## Choice of biaxial strain in the (0001) plane for a target effective hole mass in WS2 (P6_3/mmc)

Task: find the biaxial strain in the (0001) plane that brings the effective hole mass of WS2 (P6_3/mmc) to 0.631 mₑ (tolerance 0.005 mₑ). Method: PBE+D3(BJ), program: VASP 6.6.1. The calculations are restricted to the settings 0, +1.2, +2.4 and +3.6 %.

Starting at +3.6 % gives 0.541 mₑ. The first run lies at a limit of the range, and its result is too low. Only one direction is left. The run at +1.2 % gives 0.595 mₑ. Fitting a straight line to the last two runs gives roughly -0.4 %. The closest setting is 0 %, where the value is 0.633 mₑ. The result lies within the tolerance, and the search stops here, after three runs.